Finding the strain along [0001] under uniaxial stress at which MgZn3S4 (P3m1) reaches a chosen mean nearest-neighbour distance

For MgZn3S4 (P3m1), we look for the strain along [0001] under uniaxial stress at which the mean nearest-neighbour distance comes to 2.315 Å, allowing a deviation of 0.001 Å. Each run uses PBEsol in VASP. Calculations are available only at the following settings: -3.6, -2.4, -1.2 and 0 %.

A first calculation at 0 % returns 2.334 Å.

Recall that stretching a crystal usually moves its atoms apart. The value so far being too high, the next run takes −2.4 %, and the result is 2.321 Å.

Fitting a straight line to the last two results puts the target at roughly −3.5 %. Running at −3.6 %, the nearest setting, gives 2.316 Å.

We have reached the target of 2.315 Å within the tolerance, so we stop.